# Finding the biaxial strain in the (001) plane that gives NiSi (Pnma) a chosen volume per atom

For NiSi (Pnma), which biaxial strain in the (001) plane gives a volume per atom of 12.13 Å³? Within 0.02 Å³ is close enough. Calculations with MACE-MPA-0 in MACE will tell. Runs are only possible at 0, +0.8, +1.6 and +2.4 %.

At 0 %, the starting point, the value is 12.08 Å³. The current value is too low. It is known that stretching a crystal usually gives it more volume. This points towards +1.6 %, which gives 12.25 Å³. A linear estimate from the last two points puts the target near +0.47 %. We run at +0.8 %, the closest setting on offer, and get 12.17 Å³. Settings 0 % and +0.8 % sit next to each other. Their results lie either side of 12.13 Å³. Neither falls within the tolerance. The best available is +0.8 %, at 12.17 Å³. Drawing a line between the two results gives about +0.44 %.

The table below lists every run described above, in the order in which they were made.

| strain (%) | volume per atom (Å³) |
|---|---|
| 0 | 12.08 |
| 1.6 | 12.25 |
| 0.8 | 12.17 |